# Screening crystals that contain nitrogen by density

Task: among 11 crystals that contain nitrogen, find one with a density of 11.039 g/cm³ to within 0.200 g/cm³. Candidates are calculated one after another with r2SCAN in the unnamed code. Here is the mean atomic mass for every candidate, known before the search:

```json
[
  {"candidate": "Hf2TiCN2 (P-3m1)", "mean atomic mass (u)": 74.15},
  {"candidate": "TiNbCN (Pmm2)", "mean atomic mass (u)": 41.70},
  {"candidate": "ZrHfTi2N4 (P4mm)", "mean atomic mass (u)": 52.68},
  {"candidate": "BSbN2 (R3m)", "mean atomic mass (u)": 40.15},
  {"candidate": "Ti2Mo2CN (I-4m2)", "mean atomic mass (u)": 52.28},
  {"candidate": "GaIn5N6 (P3m1)", "mean atomic mass (u)": 60.66},
  {"candidate": "TiTa2NbN4 (Pmm2)", "mean atomic mass (u)": 69.84},
  {"candidate": "Hf2CN4 (P-3m1)", "mean atomic mass (u)": 60.72},
  {"candidate": "La2TaN3O (Immm)", "mean atomic mass (u)": 73.83},
  {"candidate": "GaB3P2N2 (Cm)", "mean atomic mass (u)": 24.01},
  {"candidate": "InBN2 (R3m)", "mean atomic mass (u)": 38.41}
]
```

The choice is guided by earlier results for crystals that contain nitrogen, where a higher mean atomic mass mostly came with a higher density.

The first run is InBN2, giving 6.045 g/cm³.

Too low, so we chose La2TaN3O, with a higher mean atomic mass of 73.83 u. It gives 8.254 g/cm³.

Below target. Next is Hf2TiCN2, with a higher mean atomic mass (74.15 u). Result: 10.969 g/cm³.

This one fits 11.039 g/cm³ within the tolerance, so the search ends here after three runs.